## Finding the biaxial strain in the (010) plane that gives CoNiPt2 (Cmmm) the wanted volume per atom

At which biaxial strain in the (010) plane does the volume per atom of CoNiPt2 (Cmmm) come to 13.00 Å³, within 0.02 Å³? Calculations with PBEsol in VASP answer this. The settings that can be run are -2, -1, 0, +1 and +2 %, and nothing in between.

The search begins at 0 %, which gives 12.89 Å³. So far the result is too low, and it is known that stretching a crystal usually gives it more volume. The search therefore continues with +1 % and obtains 12.99 Å³. Since this is within the tolerance, no further runs are needed. In total the search took two runs.